Goal: find the strain along [100] under uniaxial stress at which Ta5NbC6 (C2/m) has a volume per atom of 11.18 Å³ (±0.01 Å³). All runs used r2SCAN in GPAW. Runs are only available at -0.8, 0, +0.8 and +1.6 %.

Starting at 0 %: 11.13 Å³. Since stretching a crystal usually gives it more volume and the value so far is too low, +0.8 % is the next setting to try. It gives 11.18 Å³. That is within the tolerance, so the search stops here.